### Target mean nearest-neighbour distance for ZrTa3Nb4N8 (P3m1): search over biaxial strain in the (0001) plane

We search for the biaxial strain in the (0001) plane that brings the mean nearest-neighbour distance of ZrTa3Nb4N8 (P3m1) to 2.2057 Å, allowing 0.0010 Å, using PBE in VASP 6.6.1. The setting can take the values -0.75, 0, +0.75 and +1.5 %, and runs at intermediate settings are not possible.

A first run at 0 % yields 2.2117 Å.

The current result is too high, and stretching a crystal usually moves its atoms apart. The search accordingly continues with -0.75 % and obtains 2.2052 Å. The result is close enough to 2.2057 Å, and no further runs are needed.